### Setting the volume per atom of AlGaIn2O6 (P-6m2) by adjustment of biaxial strain in the (11-20) plane

For AlGaIn2O6 (P-6m2), the biaxial strain in the (11-20) plane is varied until the calculated volume per atom equals 11.04 Å³ within 0.02 Å³. All runs use PBEsol in VASP 6.6.1. Calculations are available only at the following settings: -2, -1, 0, +1 and +2 %.

A first calculation at 0 % yields 11.26 Å³. With the result too high, the next setting is chosen on the side indicated by physics: stretching a crystal usually gives it more volume. The run at −2 % returns 11.05 Å³. This satisfies the tolerance, and the search is concluded.